# Locating the thickness of a film with (001) faces at which CaSe (rock salt) attains a given electron affinity

The thickness of a film with (001) faces at which the electron affinity of CaSe (rock salt) attains 2.18 eV, within 0.01 eV, was located by means of r2SCAN calculations in GPAW 26.7.0. Runs are available at 5.9, 8.8, 11.8 and 14.7 Å and at no other settings.

The first run was performed at 8.8 Å and gave 2.24 eV.
The result lies above the target. To establish the trend, a second point was calculated at 11.8 Å, giving 2.33 eV.
The value departed further from the target, so the search was reversed and a calculation at 5.9 Å gave 2.18 eV.
The result is within the tolerance, and no further runs were needed. In total the search took three runs.